The question is at which biaxial strain in the (0001) plane the strain normal to the plane of Al2SbP (R3m) reaches 0.52 %, within 0.05 %. I answer it with PBE calculations in GPAW. I can run the calculations only at the following settings: -1, -0.5, +0.5 and +1 %.

I start at -0.5 %. The result is 0.25 %.
The result so far is too low. Since a crystal that is stretched in a plane usually gets thinner across it, I move to -1 %, which gives 0.50 %.
This is close enough to 0.52 %, so no further run is needed.